Here the task is to tune the isotropic strain until the band gap of ZnS (wurtzite) is 1.85 eV, within 0.02 eV. The runs are done with PBEsol in the unnamed plane-wave code. In this exercise, calculations are limited to 0, +0.6, +1.2, +1.8, +2.4 and +3 %.

The calculation at 0 % comes out at 2.15 eV. With +1.8 %, the next run gives 1.92 eV. This is the only direction left, because the first run used the last setting at one end of the range and its value was too high. From a straight line through the last two points, the target should lie near +2.35 %. The closest setting we can use is +2.4 %, and there the result is 1.85 eV. That is close enough to the target of 1.85 eV, and we stop after three runs.